Search for the share of As replaced by P that brings the lattice parameter a of Al2In3As5 (Imm2) to 4.0941 Å, within 0.0080 Å, using SevenNet-0 calculations in SevenNet. We are restricted to 0, 20, 60, 80 and 100 %. Any other setting cannot be run.

First run at 20 %: 4.1968 Å.

Too high so far, and one run does not show which way to move. Second run at 80 %: 4.0974 Å.

This is close enough to 4.0941 Å, so the search ends here, after two runs.